A target change in volume per atom sought across point defects in crystals that contain nickel

Calculations with LDA in GPAW are used to find, among 12 point defects in crystals that contain nickel, one whose change in volume per atom equals 3.553 % within 0.300 %. One candidate is calculated at a time.

The distance to the site's neighbours of each candidate is known from earlier calculations and is listed below.

```
candidate	crystal structure	defect	mean distance to neighbours (Å)
AlNi	CsCl type	25% Ga	2.4575
NiSi	P2_13	25% Al	2.4923
NiS	NiAs type	16.7% P, −1.5% biaxial strain in the (0001) plane	2.2320
Co3NiSi4	R3	25% Al	2.5341
Al3Ni5	Cmmm	20% Cu, −2% biaxial strain in the (001) plane	2.5442
Al6NiRu	P-6m2	Ag-doped, cell of 32 atoms	2.6933
Co2NiPtSi4	Pm	25% Al	2.4743
NiCu	P4/mmm	25% Pt	2.5086
NbNiSi	half-Heusler	12.5% Co	2.3941
Ni	fcc	12.5% Zn	2.4363
NiRu	R-3m	25% Pt, −0.8% biaxial strain in the (0001) plane	2.5716
NiSi3P4	I-42m	Al-doped, cell of 32 atoms	2.3296
```

The search draws on a tendency seen in earlier results for point defects in crystals that contain nickel, where those with a larger distance to the site's neighbours mostly also have a larger change in volume per atom.

The first candidate is AlNi with 25% Ga, with a change in volume per atom of 0.393 %. Since the result is below target, NiRu with 25% Pt is chosen for its larger distance to the site's neighbours of 2.5716 Å. It gives 3.646 %. The result is close enough to 3.553 %, so this is the crystal that was looked for. The search took two runs.